The question is at which thickness of a film with (11-20) faces the ionisation energy of MgGeN2 (P3m1) reaches 4.936 eV, within 0.020 eV. Calculations with PBE in GPAW are used to answer it. The accessible settings are limited to 4.9, 6.5, 8.1 and 9.7 Å, and the answer is therefore confined to these values.

Starting at 6.5 Å, the calculation yielded 5.082 eV. As the value is too high and the direction is not yet known, a second point was calculated at 4.9 Å. The result was 5.230 eV. Since the previous step led away from the target, 8.1 Å was tried on the other side. The result was 4.935 eV. This result falls within the accepted tolerance around the target of 4.936 eV. No further setting was tested.